Which biaxial strain in the (110) plane gives CsScBr2Cl (P4/mmm) the mean nearest-neighbour distance we want

The question here is at which biaxial strain in the (110) plane the mean nearest-neighbour distance of CsScBr2Cl (P4/mmm) reaches 2.8468 Å, within 0.0020 Å. We answer it with PBEsol calculations in VASP. Runs can only be done at the following settings: 0, +0.75, +1.5 and +2.25 %.

Our first run is at +0.75 %, with a result of 2.8348 Å. So far the result is too low. The physics helps here: stretching a crystal usually moves its atoms apart. Following that, we go to +2.25 %, which gives 2.8563 Å. Drawing a straight line through the last two results puts the target near +1.59 %. We run the closest setting, +1.5 %, and get 2.8461 Å. This falls inside the tolerance, so the search is finished.